## Searching crystals that contain scandium for a target Young's modulus

Goal: a Young's modulus of 408.1 GPa, within 10.0 GPa, among 12 crystals that contain scandium. Candidates are calculated singly with PET-OMAD-S in UPET.

The formation energy of every candidate is already known from earlier calculations. The table lists these values.

| candidate | formation energy (eV/atom) |
|---|---|
| ScTaB2 (Pmn2_1) | -0.710 |
| Y2Sc2AlN5 (C2/m) | -1.711 |
| Sc3C2I (P-3m1) | -0.788 |
| ScInN2 (P-3m1) | -0.955 |
| Sc4CuAg3 (Im-3m) | -0.274 |
| ScZrGa2Ge2 (Amm2) | -0.640 |
| ScAl2GaN4 (R-3m) | -1.211 |
| Sc2TaNbN4 (P3m1) | -1.786 |
| Sc2InN3 (P-3m1) | -1.320 |
| Sc2Al3Ga2N7 (Cm) | -1.166 |
| YSc3Pt4Sb4 (P-43m) | -1.189 |
| YScAlN3 (P2/c) | -1.609 |

Earlier results for crystals that contain scandium show that those with a higher formation energy mostly have a lower Young's modulus. This guides the choice of the next candidate.

1. Starting with YScAlN3, the Young's modulus comes out as 308.2 GPa.
2. The value falls short of the target. A crystal with a lower formation energy is next, Sc2TaNbN4 with -1.786 eV/atom, and it gives 412.5 GPa.

The match is within the tolerance, so the search over crystals is complete.